**Finding the pressure that gives MoP (WC type) a chosen longitudinal speed of sound**

Target: a longitudinal speed of sound of 7.21 km/s for MoP (WC type), within 0.02 km/s. The setting to vary is the pressure. All runs use PET-OMAD-S in UPET. Settings are fixed in advance. They are 0, 2, 4, 6 and 8 GPa, and runs are possible at these only.

First run: at 6 GPa, the value is 7.31 km/s. Too high so far. To find the direction, the next run is at 2 GPa. The result is 7.11 km/s. The last two runs define a straight line. It meets the target near 4.0 GPa. The run is made at 4 GPa, the nearest setting, and gives 7.21 km/s. That is close enough to 7.21 km/s. No further runs are needed.